This search aims to find which of 12 crystals of four elements reaches a volume per atom of 28.964 Å³, to within 0.700 Å³. The calculations use AM05 in Quantum ESPRESSO, one crystal after another. Each candidate comes with a known mean atomic mass, collected in the table below.

```
candidate,mean atomic mass (u)
LiMgOs2O6 (R32),51
MgBeCd2Te4 (P3m1),96
TiSiN2O (P2_1),24
Cs2LiInCl6 (Fm-3m),60
Sc2AlInN4 (Pmmm),36
BaZrAl2O6 (P4/mmm),38
ZnHgTeSe (R3m),118
MgZn2BeTe4 (P3m1),84
ZnCdSn2O6 (R3),51
NbSnPb2O6 (P4/mmm),72
Cd2Hg2SeS3 (P3m1),100
Ba2TaBiO6 (Fm-3m),76
```

The choice is guided by a trend seen in earlier results for crystals of four elements: those with a higher mean atomic mass mostly have a larger volume per atom as well.

First in line is Ba2TaBiO6, with a calculated volume per atom of 15.913 Å³.

Since the value is below the target, the search moves to a crystal with a higher mean atomic mass, namely Cd2Hg2SeS3 (100 u), which gives 26.270 Å³.

The value lies below the target. A higher mean atomic mass is needed, and ZnHgTeSe, with 118 u, gives 28.654 Å³.

The result sits close enough to the target to settle the matter, and the search ends with this crystal after three runs.